TaNbVN3 (P3m1): adjusting strain along [1-100] under uniaxial stress to reach a set volume per atom

The question was at which strain along [1-100] under uniaxial stress the volume per atom of TaNbVN3 (P3m1) reaches 9.742 Å³, within 0.008 Å³. We answered it with LDA calculations in VASP. Runs were only possible at -1, 0, +1 and +2 %.

The first run, at 0 %, gave 9.794 Å³. Because stretching a crystal usually gives it more volume and the last result was too high, the next setting followed directly: −1 %. Its run gave 9.739 Å³. This was within the tolerance, so the search ended after two runs.